The bulk modulus of 9 crystals of three elements is calculated one by one with MACE-MPA-0 in MACE until one comes to 44.3 GPa within 7.0 GPa.

Earlier calculations give the mean nearest-neighbour distance of each candidate, listed below.

| candidate | mean nearest-neighbour distance (Å) |
|---|---|
| LuTaO4 (I-4m2) | 2.0207 |
| Hf2BC (R-3m) | 2.3514 |
| Ge5Pb2C (P3m1) | 2.4341 |
| TlAg3Se2 (C2/m) | 2.7681 |
| WMoC (Pna2_1) | 2.1132 |
| ZrTaSi2 (P4/mmm) | 2.6137 |
| Fe4Si3Sn (R3) | 2.3466 |
| HfSn3Se8 (Cmmm) | 2.7668 |
| Al3As2P (Cmc2_1) | 2.4141 |

The candidates are crystals of three elements. Earlier results for crystals of three elements indicate that a larger mean nearest-neighbour distance mostly comes with a lower bulk modulus, and this guides which candidate is tried.

1. First candidate: WMoC, giving 337.6 GPa.
2. This is too high, so a crystal with a larger mean nearest-neighbour distance is next: TlAg3Se2, with 2.7681 Å. It gives 31.3 GPa.
3. A linear estimate through the last two points gives a mean nearest-neighbour distance of about 2.7403 Å, so HfSn3Se8, at 2.7668 Å, is next. It yields 40.4 GPa.

This matches the target of 44.3 GPa within the tolerance, so the crystal is the one looked for.